**Matching the Debye temperature of AlH3 (R-3c) to a target through the biaxial strain in the (0001) plane**

Question: which biaxial strain in the (0001) plane gives AlH3 (R-3c) a Debye temperature of 907.48 K, to within 2.00 K? Runs with Quantum ESPRESSO 7.5 at the PBEsol level settle it. No setting other than -0.75, 0, +0.75 and +1.5 % can be run.

A first calculation at 0 % yields 893.80 K.

Since the value is too low and one run leaves the direction open, we test +0.75 % and get 881.37 K.

A linear estimate from the last two runs puts the target at about -0.83 %, so we run the closest setting, -0.75 %, and get 906.17 K.

This lies close enough to the target of 907.48 K, and the search is complete after three runs.